The task is to find a crystal with a surface energy of 2.3 J/m², within 0.1 J/m², among 13 films that contain tin. The surface energy of each candidate is computed separately with PET-MAD-S 1.6 in UPET.

The table lists the mean nearest-neighbour distance of every candidate, taken from earlier calculations.

```
candidate        crystal structure    film  mean nearest-neighbour distance (Å)
HfSn(001)                    P2_13  11.2 Å                                 2.93
CuAu3Sn4(100)                 C2/m   5.4 Å                                 2.66
CuAgSn(001)                 I4/mmm  18.9 Å                                 2.71
CuAg2Sn(010)                P2_1/m   9.1 Å                                 2.70
Si3SnC4(11-20)                P3m1   4.8 Å                                 1.85
GeSnO4(100)                   Cmmm   6.5 Å                                 1.89
Mg2Sn(10-10)                 P-62m   4.9 Å                                 2.99
Sn3PbO8(010)                  Cmmm   3.5 Å                                 2.03
GeSn4C3(11-20)                 R3m   7.5 Å                                 2.19
CuPtSn2(10-10)               P-3m1  10.6 Å                                 2.63
GeSn(10-10)              NiAs type  10.0 Å                                 2.83
RuSn2(100)                  I4/mcm  12.7 Å                                 2.69
Ge2SnTe2Se(010)               P3m1   4.2 Å                                 2.72
```

For films that contain tin, earlier results indicate that the surface energy is mostly lower where the mean nearest-neighbour distance is larger. The choice of candidates follows this trend.

Start with HfSn(001). The result is 1.4 J/m². The result falls short of the target. We therefore choose GeSn4C3(11-20), whose mean nearest-neighbour distance is smaller (2.19 Å), and obtain 1.1 J/m². This departs from the rule of thumb, since the result for GeSn4C3(11-20) moved away from the target. The mean nearest-neighbour distance is not all that counts. The search continues. To raise the value, a candidate with a smaller mean nearest-neighbour distance is taken: Si3SnC4(11-20), at 1.85 Å. The result is 2.3 J/m². The result meets the target of 2.3 J/m², so this is the crystal that was looked for.